## Share of Zn replaced by Mn as a handle on the lattice parameter c of Zn2CdO3 (Cm)

Here's the question: at which share of Zn replaced by Mn does the lattice parameter c of Zn2CdO3 (Cm) reach 7.981 Å, to within 0.005 Å? We answer it with r2SCAN calculations in VASP. Before guessing, remember that the setting can only be 0, 8.33, 12.5 and 25 %, because those are the runs we are able to do.

Starting with 0 %, the result is 7.954 Å. Look at where we started: an end of the range, and the value was already too low. Only one direction is left, so we go to 8.33 %, which gives 7.980 Å. So we are within the tolerance of the target and can stop here.